# Looking through crystals that contain vanadium for a set value of elastic constant C11

Which of these 8 crystals that contain vanadium reaches an elastic constant C11 of 468 GPa, within 8 GPa? We find out by running PET-MAD-S 1.6 in UPET 0.3.1 on one candidate after another.

For reference, these are the formation energies of the candidates from earlier calculations.

\begin{tabular}{lrr}
\hline
candidate & structure & formation energy (eV/atom) \\
\hline
HfVCN & R3m & -1.217 \\
V4Ag5 & I4/mmm & 0.233 \\
V3W2C5 & I-4m2 & 0.142 \\
Ta3VC4 & Pm-3m & -0.681 \\
V2N & I4\_1/amd & -1.039 \\
Ti2VC2N & I4mm & -1.209 \\
ZrVCN & P4/mmm & -0.995 \\
VMoC2 & R-3m & -0.240 \\
\hline
\end{tabular}

Earlier results give a guide for crystals that contain vanadium: when the formation energy is higher, the elastic constant C11 is mostly lower.

Our first calculation, for V4Ag5, gives 116 GPa. The value is too low. Going to a lower formation energy, the next candidate is HfVCN at -1.217 eV/atom, giving 465 GPa. So this is the crystal we wanted, and the search ends here.